I want to find the strain along [010] under uniaxial stress at which the mean nearest-neighbour distance of GaInO3 (Cm) reaches 1.9627 Å, within 0.0007 Å, using PET-OMAD-S calculations in UPET. My runs have to be done at one of -3, -1.5, 0, +1.5 and +3 %.

The first run, at 0 %, gives 1.9561 Å. Result is too low. From physics, stretching a crystal usually moves its atoms apart. Next I ran +1.5 %, and it gave 1.9594 Å. The linear estimate from the last two runs is about +3.0 %. I used +3 %, the closest setting, and got 1.9622 Å. That matches 1.9627 Å within tolerance. Done.

For the record, these are all the runs in the order they were made.

```
strain (%)  mean nearest-neighbour distance (Å)
0                                        1.9561
1.5                                      1.9594
3                                        1.9622
```